## Dependence of the minimum optical phonon frequency of SiO2 (P3_121) on pressure

Calculations with PET-MAD-S 1.6, carried out in UPET 0.3.1, are used to find the pressure that brings the minimum optical phonon frequency of SiO2 (P3_121) to 142.2 cm⁻¹, within 3.0 cm⁻¹. Runs exist for 0, 5, 10 and 20 GPa only.

The first run, at 0 GPa, gives 125.7 cm⁻¹. Too low a value at the very first setting, which lies at one end of the range, leaves settings on one side only. Of these, 5 GPa is tried next and gives 142.2 cm⁻¹. The search is complete after two runs, since the result lies within the tolerance.